## A screen of films that contain sulfur by electron affinity

Calculations with r2SCAN, run in VASP 6.6.1, are made one candidate at a time to find which of 15 films that contain sulfur reaches an electron affinity of 3.843 eV, within 0.080 eV. All geometries had been relaxed with PBEsol prior to the calculations reported here.

The band gap of each candidate is known from earlier calculations and is listed below.

| candidate | crystal structure | film | band gap (eV) |
|---|---|---|---|
| SnS(010) | Pnma | 4.0 Å | 1.47 |
| MgCd3Te2S2(11-20) | R3m | 6.5 Å | 2.13 |
| ScInSeS(11-20) | – | 7 Å, Se at the surface | 1.29 |
| ZrS2(010) | P2_1/c | 12.7 Å | 1.05 |
| TeS2(10-11) | – | 10 Å, S at the surface | 0.46 |
| K3S2Cl3O7(010) | – | 8 Å, S at the surface | 3.80 |
| CdHgSeS(11-20) | R3m | 8.5 Å | 1.35 |
| CuAgS(010) | Cmcm | 13.5 Å | 0.45 |
| MgHg2Te2S(100) | Imm2 | 8.9 Å | 0.89 |
| Mg3TeSeS(11-20) | P3m1 | 6.4 Å | 2.92 |
| HfSnS4(110) | Imma | 10.2 Å | 1.41 |
| Au2S3(010) | Fdd2 | 10.6 Å | 0.45 |
| Zn3Cd2SeS4(11-20) | R3m | 5.9 Å | 2.42 |
| KBiS2(11-20) | – | 10 Å, K at the surface | 1.47 |
| Pb2SeS(100) | P4/nmm | 4.3 Å | 1.92 |

The choice here is guided by earlier results for films that contain sulfur: a larger band gap mostly comes with a smaller electron affinity.

The search begins with HfSnS4(110). Its electron affinity is 5.050 eV.

To bring the value down, the search moves to a larger band gap. With 2.92 eV, Mg3TeSeS(11-20) is chosen, and it gives 2.942 eV.

A linear estimate based on the last two results points to a band gap of about 2.27 eV, and MgCd3Te2S2(11-20), the nearest remaining candidate at 2.13 eV, yields 3.664 eV.

A linear estimate from the last two results places the target near a band gap of 1.93 eV. The closest remaining candidate is Pb2SeS(100) (1.92 eV), which yields 3.076 eV.

Against expectation, Pb2SeS(100) gives a value further from the target, so the band gap is only part of the picture. The search continues. To bring the value up, the search moves to a smaller band gap. With 1.47 eV, SnS(010) is chosen, and it gives 3.872 eV.

This is the crystal that was sought, and no further candidates need to be checked.